The task is to find the strain along [001] under uniaxial stress at which the band gap of ZnSiO3 (Cm) reaches 1.002 eV, within 0.004 eV, using PBEsol calculations in VASP. The available settings were limited to -2, -1, 0, +1 and +2 %.

Starting at +2 %, the calculation gives 1.019 eV. With the first setting already at the limit of the range and its result too high, every remaining candidate lies on one side. Next in line is 0 %, with a result of 1.002 eV. This is within the tolerance, and the search ends after two runs.